### Worked solution: matching the band gap of CaMg2Sb2 (P-3m1) by choice of biaxial strain in the (0001) plane

Problem: at which biaxial strain in the (0001) plane does the band gap of CaMg2Sb2 (P-3m1) reach 0.79 eV, within 0.01 eV? I answer this with optB88-vdW calculations in SIESTA. I took the crystal structures from earlier relaxations with PBEsol. The settings available to me are -0.5, 0, +0.5 and +1 %, and nothing in between.

At −0.5 % I obtain 0.92 eV. Starting from the extreme setting gave a value that is too high, so I move inward to 0 %. The result is 0.86 eV. I draw a straight line through the last two results. It meets the target near +0.58 %, so I run at +0.5 %, the closest setting, and get 0.81 eV. The result improved but is not there yet, so I continue in the same direction to +1 %, finding 0.75 eV. The target of 0.79 eV lies between the results for +0.5 % and +1 %, which are neighbouring settings, but neither result is within the tolerance. The closest is +0.5 %, with 0.81 eV. A straight line between the two results reaches the target at about +0.67 %.